The aim is to find the biaxial strain in the (0001) plane that brings the volume per atom of BaSr2Ti3O9 (P-3m1) to 12.440 Å³ within 0.020 Å³, using PBEsol calculations performed in VASP 6.6.1. The available runs are restricted to the settings 0, +0.75, +1.5 and +2.25 %.

The initial run is made at +1.5 % and gives 12.321 Å³.

The last value was too low. Because stretching a crystal usually gives it more volume, the search continued at +2.25 %, where the value is 12.451 Å³.

With this result the target of 12.440 Å³ is met within the tolerance, and the search ends.

Interpolation between the runs places exactly 12.440 Å³ at about +2.187 %.